The aim is to locate the biaxial strain in the (0001) plane for which ZnO (wurtzite) has a maximum zone-centre phonon frequency without LO shift of 526.6 cm⁻¹, accurate to 1.0 cm⁻¹, and Quantum ESPRESSO 7.5 calculations at the PBEsol level serve this purpose. Only the settings 0, +0.75, +1.5 and +2.25 % are accessible to the calculations, which restricts the comparison to these points.

The first run, at 0 %, gives 535.3 cm⁻¹. A value that is too high at the very end of the range leaves only the settings on one side to be tried, and the search accordingly moved to +0.75 %, where the result was 527.2 cm⁻¹. As this result falls within the tolerance around the target of 526.6 cm⁻¹, the search stopped at this point.